This section looks for a crystal among 14 crystals that contain boron whose density is 6.4 g/cm³, give or take 0.3 g/cm³. Candidates are calculated one by one with MACE-MPA-0 in MACE.

Below we list the mean atomic mass, which is already available for all candidates.

| candidate | structure | mean atomic mass (u) |
|---|---|---|
| AlGaBN3 | C222_1 | 25 |
| FeCoB2 | Amm2 | 34 |
| AlBP2 | P3m1 | 25 |
| InB3O6 | C2 | 24 |
| SrB6 | Pm-3m | 22 |
| Zn2AgBO4 | I-42m | 39 |
| ScIn6BN8 | P-42m | 54 |
| Al4GaBN6 | Cm | 23 |
| NaMgBO3 | C2/c | 18 |
| AlIn2BN4 | Pm | 40 |
| NiPdB | P4/nbm | 59 |
| Ni5Pd3B4 | Cm | 55 |
| Hf4W2BN | P-3m1 | 138 |
| ScB4N5 | R3m | 16 |

The choice is guided by earlier results for crystals that contain boron: those whose mean atomic mass is higher mostly have a density that is higher.

1. The search opens with AlBP2, and its density is 2.6 g/cm³.
2. The last result is too low, which points to a crystal with a higher mean atomic mass. For NiPdB, with 59 u, we get 9.2 g/cm³.
3. The last two results, joined by a straight line, suggest a mean atomic mass of about 45 u. The closest remaining match is AlIn2BN4, with 40 u, giving 5.8 g/cm³.
4. Since the result is below the target, the next candidate should have a higher mean atomic mass. We pick ScIn6BN8 (54 u), which gives 6.3 g/cm³.

This crystal fits the target of 6.4 g/cm³, which ends the search.